A search among crystals of space group P1 for a given effective electron mass

Which of 8 crystals of space group P1 has an effective electron mass of 1.9 mₑ, within 0.1 mₑ? The effective electron mass is calculated for one candidate at a time, with SCAN in VASP 6.6.1. All structures come from an earlier relaxation with r2SCAN.

The table below shows the band gap for each candidate. The values come from earlier calculations.

```
candidate     band gap (eV)
Hf3Si6Ge3N16           3.36
Y2Sc4AlGaN8            0.96
ZrHf3O8                4.59
Si6Ge3Sn3N16           3.02
Hf3TiSe8               0.50
Cd4TeSe2S              0.92
Cd4HgTe4Se             0.50
Zr3Si6Ge3N16           3.22
```

Earlier results for crystals of space group P1 show a trend. Those with a larger band gap mostly have a larger effective electron mass. We use this to guide the choice.

The first candidate is Hf3TiSe8. Its effective electron mass comes out at 1.0 mₑ. This is under the target. Next is Si6Ge3Sn3N16, with a larger band gap of 3.02 eV. The result is 0.3 mₑ. The result for Si6Ge3Sn3N16 moved away from the target, against the rule of thumb. So the band gap is not all that counts. The search goes on. Since the value is too low, we move to a larger band gap. The candidate is ZrHf3O8 (4.59 eV), which gives 1.9 mₑ. This crystal meets the target. The search took three runs.